Finding a specified minimum direct gap among crystals that contain lithium

Which of 15 crystals that contain lithium has a minimum direct gap of 2.619 eV, within 0.100 eV? We answer this by calculating one candidate at a time with PBE+D3(BJ) in Quantum ESPRESSO 7.5. The table below lists the formation energy of each candidate, known from earlier calculations.

| candidate | formation energy (eV/atom) |
|---|---|
| LiH2N (I-4) | -0.57 |
| Li2As3 (C2/m) | -0.24 |
| LiBiCl4 (C2/m) | -1.37 |
| LiPNF (R3m) | -1.23 |
| SrLi4Se2F2 (P4/mmm) | -1.93 |
| Li2P3 (C2/m) | -0.35 |
| LiGaNCl (R3m) | -0.92 |
| Li4I3Cl (P3m1) | -1.54 |
| LiGaH4O4 (P2/m) | -1.39 |
| Li2MgO2 (P-3m1) | -2.29 |
| LiInCl4 (R-3m) | -1.27 |
| LiAsO2 (P4mm) | -1.34 |
| Li2H2SeO (Pm) | -1.02 |
| LiInNCl (R3m) | -0.73 |
| Li5PH2 (P4/mmm) | -0.50 |

Earlier results for crystals that contain lithium show that those with a higher formation energy mostly have a smaller minimum direct gap. This guides the choice of the next candidate.

1. For Li2As3, the first candidate, the minimum direct gap is 0.538 eV.
2. The result is below the target. We therefore choose a candidate with a lower formation energy, namely Li2H2SeO (-1.02 eV/atom), and obtain 2.550 eV.

Hence this crystal is the one we set out to find, and the search ends.